The task: find the share of Cl replaced by Br that gives CdCl2 (R-3m) a volume per atom of 26.13 Å³, within 0.20 Å³. We calculate with PET-MAD-S 1.6+D3(BJ) in UPET 0.3.1. The runs exist for 0, 33.3, 50, 83.3 and 100 %, and for no other settings.

We start at 0 %. The result is 24.68 Å³. With the first run placed at the extreme end of the range and its result too low, the search could only move in one direction. 33.3 % was therefore tried next, giving 26.23 Å³. This meets the target of 26.13 Å³. The search ends.